## Tuning the lattice parameter b of TaWMo2P4 (Amm2) by share of P replaced by S

Target: a lattice parameter b of 6.4329 Å for TaWMo2P4 (Amm2), with a tolerance of 0.0010 Å. The setting to vary is the share of P replaced by S, and the calculations use PBEsol in VASP. We can only run the calculations at 0, 8.33, 12.5 and 25 %.

We start at 25 % and get 6.4101 Å. The value from the first run, made at the extreme setting, is too low. With only one direction left, we take 12.5 % next. The result is 6.4180 Å. This moved in the right direction, though not far enough. The next run is further on, at 0 %, and gives 6.4325 Å. That result is close enough to the target of 6.4329 Å, and we stop after three runs.